For Cu (fcc), the pressure is to be found at which the volume per atom comes to 12.08 Å³, with a tolerance of 0.03 Å³. The runs are done with MACE-MPA-0 in MACE. No settings other than 0, 1.5, 3 and 6 GPa are accessible for the runs.

The first run is made at 6 GPa, and 11.56 Å³ is obtained.

It is known that pressure lowers the volume per atom. With the current value too low, the search was therefore moved to 3 GPa, which gave 11.79 Å³.

The linear estimate from the last two runs is about -0.8 GPa. At 0 GPa, the closest setting available, 12.06 Å³ is obtained.

The result lies close enough to the target, and no further runs are needed. In total, three runs were made.